We want to find which of 9 crystals of space group Pnnm has a transverse speed of sound of 1.42 km/s, within 0.08 km/s. We calculate the transverse speed of sound for one candidate at a time with MACE-MPA-0 in MACE.

Before the search, we collect the known mean atomic mass of every candidate in a table.

| candidate | mean atomic mass (u) |
|---|---|
| MgGe2B2 | 38 |
| Mg3B2S6 | 26 |
| LaAuO2 | 92 |
| MgSi2B2 | 20 |
| LaAuS2 | 100 |
| Co2C | 43 |
| Mg3B2Se6 | 52 |
| InSe | 97 |
| LaAuSe2 | 123 |

Earlier results for crystals of space group Pnnm show that those with a higher mean atomic mass mostly have a lower transverse speed of sound. I use this to guide the choice.

For the first candidate, Mg3B2Se6, we obtain 2.33 km/s. Since the last value is too high, the next candidate is LaAuO2, with a higher mean atomic mass of 92 u. We obtain 1.80 km/s. Drawing a straight line through the last two points, we find the target at a mean atomic mass of roughly 121 u. We choose LaAuSe2, whose mean atomic mass of 123 u lies closest, and obtain 1.37 km/s. That is close enough to 1.42 km/s, and the search ends with this crystal.